The density of LaLuAl2O6 (I-42m) is to reach 7.263 g/cm³ within 0.020 g/cm³. The biaxial strain in the (100) plane needed is found by calculations with PET-OMat-S in UPET 0.3.1. Runs are possible only at -2.4, -1.2, 0, +1.2 and +2.4 %.

Run 1 at +2.4 %: 7.049 g/cm³. As stretching a crystal usually lowers its density, a value that is too low points to 0 %. That run gives 7.272 g/cm³.

That matches 7.263 g/cm³ within tolerance, and the search stops here, after two runs. Interpolation between runs puts exactly 7.263 g/cm³ at about +0.10 %.